Selection of crystals that contain aluminium by band gap

Which of 14 crystals that contain aluminium has a band gap of 1.145 eV, within 0.070 eV? The band gap is calculated for one candidate at a time with PBEsol in Quantum ESPRESSO.

From earlier calculations, the candidates have the following formation energies.

| candidate | formation energy (eV/atom) |
|---|---|
| AlPN2 (R3m) | −0.3570 |
| Al2InSbN2 (Imm2) | −0.6212 |
| ScAlBi2O6 (C2/m) | −2.1569 |
| TiAl (P4/mmm) | −0.4187 |
| Al3GaCu4O8 (P-3m1) | −1.9287 |
| Al2In2As3P (Cm) | −0.3219 |
| Y3Al2InN6 (Cm) | −1.2023 |
| LaYAl2O6 (Pmma) | −3.3985 |
| Al2Ga2Bi2S9 (Pbam) | −0.6432 |
| LaAlO3 (P-6m2) | −2.7489 |
| Al2GaIn3Sb6 (P3m1) | −0.0808 |
| Al2In5N7 (C2) | −0.4201 |
| TiAlCuAg (P4mm) | −0.1701 |
| Al5Ga2As7 (C2) | −0.3990 |

For crystals that contain aluminium, earlier results indicate that the band gap mostly falls as the formation energy rises: a higher formation energy usually means a smaller band gap. This informs the selection. Starting with LaAlO3, the result is 1.631 eV. The value is too high. Al3GaCu4O8 is calculated next, because its formation energy of −1.9287 eV/atom is higher. The result is 1.508 eV. Too high, so the search turns to a higher formation energy, choosing Y3Al2InN6 (−1.2023 eV/atom), which gives 1.374 eV. To lower the result, Al2InSbN2, with a higher formation energy of −0.6212 eV/atom, is calculated next: 0.000 eV. Too low, so the search turns to a lower formation energy, choosing Al2Ga2Bi2S9 (−0.6432 eV/atom), which gives 1.165 eV. At 1.165 eV, Al2Ga2Bi2S9 meets the target of 1.145 eV in five runs.